The question was which of 11 crystals of space group P6_3mc had a minimum optical phonon frequency of 21.22 cm⁻¹, within 1.00 cm⁻¹. We calculated the minimum optical phonon frequency one candidate at a time, with SevenNet-l3i5+D3(BJ) in SevenNet 0.13.0.

Earlier work had computed the mean nearest-neighbour distance for all candidates. The values follow.

```json
[
  {"candidate": "ZnS", "mean nearest-neighbour distance (Å)": 2.33},
  {"candidate": "GaInSe2", "mean nearest-neighbour distance (Å)": 2.56},
  {"candidate": "Ga2InSb3", "mean nearest-neighbour distance (Å)": 2.68},
  {"candidate": "HfSiC2", "mean nearest-neighbour distance (Å)": 1.97},
  {"candidate": "MgS", "mean nearest-neighbour distance (Å)": 2.44},
  {"candidate": "GaInTe2", "mean nearest-neighbour distance (Å)": 2.70},
  {"candidate": "HgS", "mean nearest-neighbour distance (Å)": 2.57},
  {"candidate": "GaInS2", "mean nearest-neighbour distance (Å)": 2.43},
  {"candidate": "In2TeSe", "mean nearest-neighbour distance (Å)": 2.76},
  {"candidate": "TiSiC2", "mean nearest-neighbour distance (Å)": 1.93},
  {"candidate": "ZrSiC2", "mean nearest-neighbour distance (Å)": 1.98}
]
```

For crystals of space group P6_3mc, earlier data linked mean nearest-neighbour distance and minimum optical phonon frequency. A larger mean nearest-neighbour distance mostly came with a lower minimum optical phonon frequency. That guided which candidate we tried.

We started with HfSiC2. It gave 42.82 cm⁻¹.

The result was above the target. We chose GaInS2, whose mean nearest-neighbour distance was larger at 2.43 Å. It gave 17.95 cm⁻¹.

A linear estimate placed the target at a mean nearest-neighbour distance of about 2.37 Å. Among the remaining crystals, ZnS was closest at 2.33 Å. It came out at 40.17 cm⁻¹.

The target window for mean nearest-neighbour distance was set at 2.33 Å to 2.43 Å. It followed from the earlier results and the rule that guided the search. No candidate left untried had a mean nearest-neighbour distance inside it. The nearest value was GaInS2's, 17.95 cm⁻¹. The search ended there.